Screening of crystals with the zinc-blende structure for a given band gap

Calculations with HSE06 in VASP 6.6.1 were used to find which of 9 crystals with the zinc-blende structure has a band gap of 2.2 eV, within 0.1 eV. We calculated one candidate at a time. The crystal structures had been relaxed beforehand with a different method, PBE.

For all candidates, the mean atomic mass is known in advance, as listed below.

| candidate | mean atomic mass (u) |
|---|---|
| HgS | 116.33 |
| NbP | 61.94 |
| TiGe | 60.25 |
| CuCl | 49.50 |
| ScN | 29.48 |
| HgSe | 139.78 |
| HgO | 108.29 |
| CuI | 95.22 |
| TiC | 29.94 |

The search is guided by a trend seen in earlier results for crystals with the zinc-blende structure. In these, a higher mean atomic mass is mostly accompanied by a smaller band gap.

We started with HgS, which gave 0.3 eV. The last result fell short of the target. We therefore moved to a lower mean atomic mass and calculated TiGe (60.25 u), obtaining 0.7 eV. The value was too low. The next candidate, ScN, has a lower mean atomic mass of 29.48 u, and it gave 3.6 eV. A linear estimate from the last two results places the target near a mean atomic mass of 44.33 u. The closest remaining candidate is CuCl (49.50 u), which gave 2.4 eV. After four runs, no candidate met the search criterion. The values obtained, together with the selection rule, place the mean atomic mass of the sought crystal between 49.50 u and 60.25 u. No remaining untested crystal has a mean atomic mass in that range. The nearest value, 2.4 eV, was obtained for CuCl.